We want to find the uniaxial strain along z at which Si (diamond) has a volume per atom of 19.56 Å³, to within 0.04 Å³. The calculations are done with PBEsol in the unnamed plane-wave code. For this question, only the settings -3, -2.5, -2, -1.5, -1, -0.5, 0, +0.5, +1.5, +2, +2.5 and +3 % are open to us in the runs.

The first run, at 0 %, gives 20.05 Å³. Known from physics: stretching a crystal usually gives it more volume. With the current value too high, the search moves to -0.5 % and obtains 19.95 Å³. Drawing a straight line through the last two results, we expect the target near -2.45 %. The closest setting we can use is -2.5 %. It gives 19.55 Å³. The target is reached within the tolerance after three runs, and the search is complete.